A target density among crystals that contain carbon

The task was to identify, among 12 crystals that contain carbon, a crystal with a density of 10.4 g/cm³ ± 0.4 g/cm³. I calculated candidates one by one using MACE-MPA-0 in MACE.

For every candidate, the mean atomic mass was known beforehand. It is listed below.

```
candidate   structure  mean atomic mass (u)
Na2SnAsCO7     P2_1/m                    30
GePbC            P3m1                    97
TaNbC2            P-6                    74
TaSi3C4          P3m1                    39
Ta2SiC         P4/mmm                   100
Zr2HfC3        I4/mmm                    66
HfCrCN         P4/mmm                    64
WMoC2           P-3m1                    76
Si4Ge2PbC3       P3m1                    50
V4CN3            Pmmm                    32
HfTa2WC4          R3m                    97
Na6TeC          P-6m2                    35
```

For crystals that contain carbon, earlier results show that a higher mean atomic mass mostly goes with a higher density, and I choose the next candidate on that basis.

My first calculation was for WMoC2. It gave 12.1 g/cm³.

To bring the value down, I picked HfCrCN, with a lower mean atomic mass (64 u), and got 10.3 g/cm³.

This crystal is the one I was looking for.